Which of the single layers has the electron affinity we want

Among 8 single layers, we want the one that reaches an electron affinity of 2.70 eV, within 0.09 eV. We compute the electron affinity with r2SCAN+rVV10 in VASP, one crystal after another. The geometry comes from another method: we relax each crystal structure with PBE before computing anything else.

Earlier calculations already give the band gap of each candidate, so we list them here.

| candidate | band gap (eV) |
|---|---|
| Sb2S3 | 0.89 |
| LiAlBr4 | 3.78 |
| LiAlCl4 | 5.33 |
| Ge4Te3Se | 0.94 |
| MgSnO2 | 2.54 |
| LiAlI4 | 2.05 |
| MoO3 | 2.21 |
| WMoSe4 | 1.57 |

Here the band gap helps us. For single layers, earlier results show that a larger band gap mostly means a smaller electron affinity, so we pick candidates accordingly. The first candidate is MgSnO2, which gives 2.83 eV. The result is above the target, so we go for a larger band gap. With LiAlBr4, at 3.78 eV, we get 3.41 eV. The result for LiAlBr4 moves away from the target, against the rule of thumb, so band gap is not all that matters. We keep searching. Since we're above the target, we try LiAlCl4, with its larger band gap of 5.33 eV. It gives 2.67 eV. That is the one we want, so we stop the search after three runs.